It was to be determined which of 15 crystals of the NiAs type has a Fermi velocity of 4.20 ×10⁵ m/s within 0.30 ×10⁵ m/s. Candidates were calculated one after the other using VASP at the LAK level.

The candidates are listed below together with their volume per atom, taken from earlier calculations.

| candidate | volume per atom (Å³) |
|---|---|
| TiSn | 23.226 |
| MoN | 10.308 |
| NiSb | 18.140 |
| NbN | 10.950 |
| CoSn | 17.575 |
| GeSn | 26.105 |
| SiSn | 23.313 |
| PdSb | 22.216 |
| CuSn | 19.765 |
| ZrS | 18.312 |
| GaAs | 19.906 |
| PtSb | 21.904 |
| VN | 8.719 |
| MoP | 14.777 |
| MoAs | 16.624 |

In earlier results for crystals of the NiAs type, candidates with a larger volume per atom mostly showed a higher Fermi velocity as well. The search is directed accordingly. The first candidate was PdSb, for which a Fermi velocity of 7.97 ×10⁵ m/s was obtained. A result above the target was obtained, so MoP was selected, having a smaller volume per atom of 14.777 Å³. The calculation gave 5.99 ×10⁵ m/s. Since the last result was too high, a candidate with a smaller volume per atom was taken. For NbN (10.950 Å³), 4.24 ×10⁵ m/s was obtained. This crystal meets the tolerance and is recorded as the result of the search, which required three runs.